Locating a prescribed ionisation energy within films with (001) faces

Which of 8 films with (001) faces has an ionisation energy of 6.843 eV, within 0.080 eV? The ionisation energy is calculated with LDA in CP2K 2026.2, one candidate at a time. All calculations start from structures relaxed earlier with PBE. Earlier calculations give the band gap of each candidate:

| candidate | crystal structure | film | band gap (eV) |
|---|---|---|---|
| CaZnF4(001) | I4_1/a | 8.4 Å | 4.77 |
| Sc5PN4(001) | I4/m | 4.8 Å | 0.43 |
| Al2O3(001) | C2/m | 5.5 Å | 2.84 |
| MgSiO3(001) | C2/m | 22.2 Å | 2.43 |
| MgTiO3(001) | C2/m | 5.9 Å | 3.35 |
| MgZnO2(001) | I4_1/amd | 4.3 Å | 1.10 |
| AlGaS3(001) | C2/m | 6.9 Å | 1.67 |
| ScGaO3(001) | C2/m | 17.6 Å | 2.34 |

For films with (001) faces, earlier results link a larger band gap to a higher ionisation energy in most cases. Candidates are chosen with this in mind.

Run 1: MgTiO3(001), with an ionisation energy of 6.977 eV. Too high. A crystal with a smaller band gap is chosen, Al2O3(001) (2.84 eV), and gives 6.873 eV. With this result inside the tolerance, the crystal is identified and the search is complete after two runs.